Our question concerns In2O3 (R-3c): for which biaxial strain in the (11-20) plane is its density equal to 7.12 g/cm³, within a tolerance of 0.01 g/cm³? We answer it by calculation, using the unnamed code with PBEsol. Only the settings -1.5, -0.75, 0, +0.75 and +1.5 % are available for the calculations.

A first calculation is made at 0 %. The result is 7.23 g/cm³. The value so far is too high. We know that stretching a crystal usually lowers its density, so the next setting to try is +1.5 %. It gives 7.12 g/cm³. With this result the target is met within the tolerance. In total the search required two runs.